At which share of Si replaced by C does the volume per atom of Si (diamond) reach 12.3 Å³, give or take 0.7 Å³? Calculations with PET-OMat-S in UPET 0.3.1 can answer that. The choice is limited to the settings that can actually be calculated, namely 0, 37.5, 62.5, 87.5 and 100 %.

To begin with, a run at 87.5 % gives 6.9 Å³. It is too low so far, but one run alone cannot tell us which way to move. A second run at 62.5 % gives 9.3 Å³. On a straight line through the last two points, the target sits at about 31 %. The closest setting available is 37.5 %, with a result of 12.7 Å³. That is within the tolerance, so the search ends here after three runs.